Task: among 13 crystals that contain magnesium, identify one whose elastic constant C11 is 92.42 GPa to within 8.00 GPa. The elastic constant C11 is obtained with MACE-MPA-0 calculations in MACE 0.3.16, one crystal at a time.

Earlier calculations give the formation energy of each candidate, listed below.

```
candidate,structure,formation energy (eV/atom)
Li4MgRh2Pb,R3m,-0.28
Mg4SiPb,R3m,0.05
Mg2CdP2,P-4m2,-0.36
Mg2Cd2SO3,P4/mmm,-1.49
NaMg14Ta,P-6m2,0.14
Mg3Si2GeN6,P31m,-0.75
MgCuO2,P-4m2,-1.63
MgSiO3,R-3,-2.86
Mg4As2Se,P4/mmm,-0.55
MgHfAl2O6,P-3m1,-3.09
Mg2Cd2TeS3,P3m1,-0.94
MgZn2GeO4,P3m1,-1.67
MgZn2CdTe4,P-4m2,-0.58
```

Among crystals that contain magnesium, a higher formation energy has mostly gone with a lower elastic constant C11 in earlier results, and we use this to choose.

1. The first candidate is Mg3Si2GeN6. Its elastic constant C11 comes out at 209.95 GPa.
2. The value is too high. Moving to a higher formation energy, Mg4SiPb (0.05 eV/atom) gives 58.76 GPa.
3. A linear estimate from the last two results gives a formation energy of roughly -0.13 eV/atom. The closest remaining candidate is Li4MgRh2Pb, at -0.28 eV/atom, which gives 98.10 GPa.

The result agrees with the target of 92.42 GPa within the tolerance, so this is the crystal sought.